The target is a substitution energy of 0.5 eV, within 0.1 eV. There are 9 point defects in crystals that contain silicon to choose from. Each is calculated in turn with r2SCAN in GPAW 26.7.0.

Earlier calculations report the change in volume per atom for all candidates. The values are collected in the following table.

\begin{tabular}{lrrr}
\hline
candidate & crystal structure & defect & change in volume (\%) \\
\hline
Ba3Si4 & P4\_2/mnm & La-doped, cell of 28 atoms & -2.888 \\
Si3Sn & P-4m2 & As-doped, cell of 32 atoms & -1.694 \\
WMoSi4 & P2 & Ge-doped, cell of 36 atoms & 0.517 \\
SiGe & R-3m & P-doped, cell of 32 atoms & -0.756 \\
Si7Ge & Pm & As-doped, cell of 32 atoms & -0.020 \\
Si5Pb & P3m1 & Al-doped, cell of 24 atoms & -2.389 \\
SnSiO4 & P-42\_1m & Bi-doped, cell of 24 atoms & 3.472 \\
Pd2Si & antifluorite & Au-doped, cell of 24 atoms & 1.081 \\
Ru4Si3Ge & R3 & Ga-doped, cell of 32 atoms & -0.116 \\
\hline
\end{tabular}

Earlier results for point defects in crystals that contain silicon show a trend. Those with a larger change in volume per atom mostly have a higher substitution energy. We use this to guide the choice.

The search begins with Ge-doped WMoSi4. Its substitution energy is 0.7 eV.

Since the value is too high, we move to a smaller change in volume per atom. The candidate is As-doped Si7Ge (-0.020 %), which gives 0.5 eV.

The result is close enough to the target of 0.5 eV. This crystal is the answer, found after two runs.